**Searching over the thickness of a film with (10-10) faces for a chosen electron affinity of KAgBr2 (P-3m1)**

To find the thickness of a film with (10-10) faces at which the electron affinity of KAgBr2 (P-3m1) comes to 3.266 eV (within 0.020 eV), I ran PBE+D3 calculations in VASP 6.6.1. Before these runs, all structures were relaxed with r2SCAN. Keep in mind that calculations could only be done for 3.7, 7.3, 11 and 14.7 Å.

Starting at 14.7 Å, the result is 3.339 eV.

With the first run at the end of the range already too high, the search could only move one way. Running 11 Å gave 3.262 eV. With that, the target is met within tolerance and no further runs are needed.